Finding the biaxial strain in the (0001) plane that gives GaInO3 (R3c) its target density

Task for GaInO3 (R3c): tune the biaxial strain in the (0001) plane until the density hits 7.065 g/cm³, within 0.009 g/cm³. All runs use PBEsol in the unnamed plane-wave code. We can run the calculations only at -0.8, 0, +0.8 and +1.6 %.

The run at +0.8 % gives 6.940 g/cm³. The value so far is too low. Since stretching a crystal usually lowers its density, the next run moves to 0 %, which gives 7.003 g/cm³. Drawing a straight line through the last two points puts the target near -0.79 %. At -0.8 %, the nearest option, we obtain 7.066 g/cm³. This is within the tolerance, so the search stops here.